Search over pressure for a wanted mean nearest-neighbour distance of SrLi2SiO4 (P3_121)

For SrLi2SiO4 (P3_121), the pressure was sought at which the mean nearest-neighbour distance equals 1.790 Å, within 0.003 Å. The answer was obtained from PET-OMat-S calculations in UPET. Calculations are restricted to the settings 0, 5, 10 and 15 GPa, and no others can be run.

A value of 1.848 Å was obtained from the first run, at 0 GPa. It is known that pressure usually brings the atoms closer together. With the current value too high, the search was therefore moved to 10 GPa, where 1.806 Å was found.

A straight line through the last two results gives about 13.8 GPa for the target. The nearest available setting is 15 GPa, which gave 1.790 Å. This agrees with the target of 1.790 Å within the tolerance. In total, three runs were made.

All runs described above are listed below in the order in which they were made.

```
pressure (GPa),mean nearest-neighbour distance (Å)
0,1.848
10,1.806
15,1.790
```